## Crystals of four elements and the search for a wanted transverse speed of sound

Which of 13 crystals of four elements has a transverse speed of sound of 1.13 km/s, within 0.10 km/s? We calculate the transverse speed of sound with PBEsol in the unnamed code, one candidate at a time.

Earlier calculations give the mean nearest-neighbour distance of each candidate, as the following table lists.

<table>
<tr><th>candidate</th><th>mean nearest-neighbour distance (Å)</th></tr>
<tr><td>AlIn3Sb3As (R3m)</td><td>2.637</td></tr>
<tr><td>TiTaIrMo (F-43m)</td><td>2.714</td></tr>
<tr><td>Zr2HfTaN4 (P-6m2)</td><td>2.228</td></tr>
<tr><td>Nb4MoC2N3 (P-6m2)</td><td>2.203</td></tr>
<tr><td>TaWMo2N4 (Pmm2)</td><td>2.160</td></tr>
<tr><td>Ti2Ta2VC5 (R-3m)</td><td>2.154</td></tr>
<tr><td>Ba2GaSbO6 (P4/mmm)</td><td>2.139</td></tr>
<tr><td>LaScAl2O6 (P-3m1)</td><td>1.931</td></tr>
<tr><td>Li2HgPbTe4 (I-42m)</td><td>2.728</td></tr>
<tr><td>Pb4Te2SeS (P2/m)</td><td>3.055</td></tr>
<tr><td>Ti2VWSi4 (Pmm2)</td><td>2.560</td></tr>
<tr><td>Cs2NaCuO2 (C2/m)</td><td>2.208</td></tr>
<tr><td>Cd2Ge2As3P (C2)</td><td>2.432</td></tr>
</table>

The choice of the next candidate follows a trend seen in earlier results for crystals of four elements: a larger mean nearest-neighbour distance mostly comes with a lower transverse speed of sound.

1. The first candidate is AlIn3Sb3As, and its transverse speed of sound comes out as 2.04 km/s.
2. Too high a value calls for a larger mean nearest-neighbour distance. With 2.728 Å, Li2HgPbTe4 fits, and its calculation yields 1.07 km/s.

This crystal matches the target 1.13 km/s and ends the search after two runs.